### Searching over the pressure for a target lattice parameter a in Al3InAs2P2 (R3m)

In this example we ask at which pressure the lattice parameter a of Al3InAs2P2 (R3m) reaches 4.01 Å, within 0.01 Å. We answer the question with calculations using PBE+D3 in SIESTA 5.4.2. Only the settings 0, 1, 2 and 4 GPa are available for the calculations.

A first calculation is made at 1 GPa. The result is 4.03 Å.

The current value is too high. From physics we expect the following: pressure usually shortens the lattice parameters. Following this, we continue with 4 GPa and obtain 3.98 Å.

A linear estimate from the last two runs places the target near 2.2 GPa. The closest setting we can use is 2 GPa, and there the result is 4.01 Å.

With this result the target is met within the tolerance. In total the search required three runs.